A screen of crystals that contain hafnium for a target Young's modulus

The question is which of 13 crystals that contain hafnium has a Young's modulus of 285 GPa, within 10 GPa. The Young's modulus is calculated for one candidate at a time with PET-OMAD-S in UPET 0.3.1. The following table shows the volume per atom for each candidate. The values come from earlier calculations.

| candidate | volume per atom (Å³) |
|---|---|
| ZrHfTi2MoN5 (Cm) | 10.41 |
| HfNb2MoAs4 (Pmm2) | 17.24 |
| HfMo2CN2 (P3m1) | 10.52 |
| HfO2 (Pa-3) | 11.25 |
| ZrHf3As3C (Amm2) | 17.62 |
| Hf4Si3Ge (P2/m) | 17.49 |
| Hf2TaNbSi4 (Pmmm) | 16.31 |
| ZrHf2MoN4 (P3m1) | 11.37 |
| HfTaNb2N4 (P2/m) | 10.69 |
| ZrHfIn2 (Pmc2_1) | 22.10 |
| Hf2W5N7 (C2/m) | 10.48 |
| ZrHf4NbC2N4 (Amm2) | 11.57 |
| ZrHf (R-3m) | 21.88 |

Among crystals that contain hafnium, a larger volume per atom mostly goes with a lower Young's modulus. This rule comes from earlier results. It is used to pick the next candidate. First, HfNb2MoAs4 is calculated. It gives 225 GPa. The value is too low. The search moves to a smaller volume per atom. For Hf2TaNbSi4, with 16.31 Å³, the result is 141 GPa. The step to Hf2TaNbSi4 went the wrong way. The rule of thumb does not always hold. The volume per atom is one factor among others. A result that is too low calls for a smaller volume per atom. The candidate ZrHfTi2MoN5 has 10.41 Å³. It yields 306 GPa. The last two results, joined by a straight line, suggest a volume per atom of about 11.16 Å³. Among those left, HfO2 (11.25 Å³) is closest, and it gives 281 GPa. The crystal matches the target within the tolerance. No further candidates are needed.